Task: among 8 films that contain titanium, find one with an electron affinity of 3.75 eV, within 0.06 eV. I compute one candidate at a time, using PBE in CP2K 2026.2. All structures had been relaxed with r2SCAN first. The band gap of every candidate is already known from earlier calculations. I list them here.

| candidate | crystal structure | film | band gap (eV) |
|---|---|---|---|
| K2TiF6(10-10) | P-3m1 | 19.8 Å | 4.919 |
| TiGeO4(010) | Cmmm | 13.0 Å | 1.323 |
| Zr2HfTiO8(010) | Cmmm | 10.3 Å | 1.553 |
| Li2TiF6(001) | P4_2/mnm | 18.1 Å | 4.570 |
| TiSiO4(100) | C2/m | 8.9 Å | 1.386 |
| MgTi2O5(001) | Cmcm | 15.0 Å | 2.191 |
| MgTiO3(001) | C2/m | 19.1 Å | 2.828 |
| ZrTiO4(100) | Pmma | 9.7 Å | 2.222 |

Earlier results for films that contain titanium show that those with a larger band gap mostly have a smaller electron affinity. I use this to choose candidates.

Starting with ZrTiO4(100): 4.29 eV.

Too high. Moving to a larger band gap, the next choice is MgTiO3(001) (2.828 eV), which yields 3.73 eV.

That is the crystal sought. I needed two runs to find it.